# GaIn3Se3S (P3m1): setting band gap by biaxial strain in the (0001) plane

Target for GaIn3Se3S (P3m1): band gap of 0.600 eV, tolerance 0.020 eV. The setting varied is biaxial strain in the (0001) plane. Calculations use PBE+D3(BJ) in GPAW. Runs are possible only at -1, -0.5, 0, +0.5 and +1 %.

Starting at 0 %: 0.407 eV. The value falls short of the target. A probe at -1 % returns 0.597 eV. That meets the target of 0.600 eV within tolerance. Search closed after two runs.